### Tuning the volume per atom of Li4GeCO6 (C2) by pressure

At which pressure does the volume per atom of Li4GeCO6 (C2) reach 8.24 Å³, within 0.08 Å³? This was determined by r2SCAN calculations in the unnamed plane-wave code. The setting may take the values 0, 4, 8, 12 and 16 GPa and no others.

Starting at 12 GPa, the calculation returns 8.51 Å³. So far the value is too high. It is known that pressure lowers the volume per atom. The search therefore continues with 16 GPa, and the result is 8.26 Å³. The tolerance is satisfied with this run, which concludes the search after two runs.